## A search over the share of Ga replaced by Al for a chosen maximum zone-centre vibration frequency of Ga2TeSe (P-6m2)

We determine, through calculations with PET-OMat-S+D3(BJ) in UPET, the share of Ga replaced by Al at which the maximum zone-centre vibration frequency of Ga2TeSe (P-6m2) equals 436.2 cm⁻¹ within 4.0 cm⁻¹. Because the runs could be performed only at 0, 25, 50, 75 and 100 %, the search for the wanted value is restricted to these settings.

The search opens with a run at 0 %, which gives 288.4 cm⁻¹.

With the first run at a limit of the range and its value too low, the search could move in one direction only. It turned next to 25 %, and the result was 382.5 cm⁻¹.

From the last two runs, a linear estimate puts the target at roughly 39 %. At 50 %, the closest setting available, the result is 398.4 cm⁻¹.

The last step went the right way but not far enough, so the next run is at 75 %, further on. It gives 436.2 cm⁻¹.

The value is therefore acceptable, and the search concludes after four runs in total.